For Ba2LaTaO6 (C2/m), the biaxial strain in the (001) plane is to be found at which the band gap comes to 5.157 eV ± 0.009 eV. Each setting is calculated with MN12-SX in VASP. Before these calculations, the crystal structures had been relaxed with r2SCAN. We can perform runs at -3, -2, -1 and 0 %, but at no other settings.

At -1 %, the starting point, the calculation gives 5.185 eV.
The value lies above the target, and a single point does not tell the direction, so we try -3 % next and obtain 5.032 eV.
The target lies between the results at -3 % and -1 %, so the next run is at -2 %, between the two. It gives 5.138 eV.
The target of 5.157 eV lies between the results for -2 % and -1 %, which are neighbouring settings, but neither result is within the tolerance. The closest is -2 %, with 5.138 eV. A straight line between the two results reaches the target at about -1.6 %.